### Which of the crystals that contain germanium has the wanted shear modulus?

This example searches among 8 crystals that contain germanium. The goal is a shear modulus of 60.75 GPa, within 2.00 GPa. Each run calculates one candidate with PET-OMAD-S in UPET 0.3.1.

The table lists the volume per atom for each candidate. These values come from earlier calculations.

```
candidate          volume per atom (Å³)
Ge3SnTe4 (C2/m)                   26.86
Ge5As3 (Pm-3m)                    19.06
Si5Ge (P3m1)                      20.41
Ti3TaGe2 (I4mm)                   15.80
Si6GeSn4C (C2)                    22.40
AlRu4Ge3 (Im-3m)                  13.29
Ti2Pd3WGe3 (Amm2)                 15.11
SiGe4SnN8 (R3m)                   10.20
```

To choose, we look at earlier results for crystals that contain germanium. There, a lower shear modulus mostly goes with a larger volume per atom.

We start with Si5Ge. The result is 48.84 GPa. The value falls short of the target. Next is Ge5As3, with a smaller volume per atom, namely 19.06 Å³. The calculation gives 27.94 GPa. For Ge5As3 the value moved the wrong way. The rule of thumb fails here. The volume per atom alone does not decide the result. We continue. We are too low. A crystal with a smaller volume per atom should help. Ti2Pd3WGe3 has 15.11 Å³ and gives 60.76 GPa. This is the crystal sought. We found it after three runs.